**Screening crystals of space group Pm-3m that contain iodine by transverse speed of sound**

Which of 15 crystals of space group Pm-3m that contain iodine has a transverse speed of sound of 1.2 km/s, within 0.1 km/s? I worked through them one at a time with PET-OMAD-S calculations in UPET 0.3.1.

These are the candidates and their mean atomic mass, which I already had.

\begin{tabular}{lr}
\hline
candidate & mean atomic mass (u) \\
\hline
CsK3I4 & 94.7 \\
Rb4IBr3 & 88.6 \\
RbK3I4 & 88.8 \\
K4IF3 & 42.5 \\
Rb4I3F & 92.7 \\
Rb4ICl3 & 71.9 \\
K4H3I & 35.8 \\
Li4I3Cl & 55.5 \\
RbLi3I4 & 76.7 \\
Rb4IF3 & 65.7 \\
Na4IBr3 & 57.3 \\
Li4IBr3 & 49.3 \\
Li4H3I & 19.7 \\
Na4I3Cl & 63.5 \\
Cs3KI4 & 118.2 \\
\hline
\end{tabular}

I chose the next candidate using a trend from earlier results: for crystals of space group Pm-3m that contain iodine, a higher mean atomic mass mostly means a lower transverse speed of sound.

For K4IF3, my first candidate, the transverse speed of sound is 2.1 km/s. This is too high, so a crystal with a higher mean atomic mass is next: Rb4I3F, with 92.7 u. It gives 1.4 km/s. Linearly, the last two results point to a mean atomic mass of about 107.0 u. The nearest remaining crystal is Cs3KI4 with 118.2 u. It comes out at 1.0 km/s. A straight line through the last two results puts the target at a mean atomic mass of about 105.5 u. Of the candidates left, CsK3I4 comes nearest with 94.7 u, and it gives 1.2 km/s. This crystal is the one I was searching for.